To find the pressure that brings the Fermi velocity of W (bcc) to 8.33 ×10⁵ m/s within 0.01 ×10⁵ m/s, runs with PBE in Elk are made at several settings. All structures had first been relaxed with PBEsol. Runs could be performed at 0, 2, 4 and 8 GPa and at no other settings.

A first calculation at 0 GPa gives 8.23 ×10⁵ m/s.

With the first run placed at the extreme end of the range and its result too low, the search could only move in one direction. 4 GPa was therefore tried next, giving 8.33 ×10⁵ m/s. The result falls within the tolerance, which concluded the search.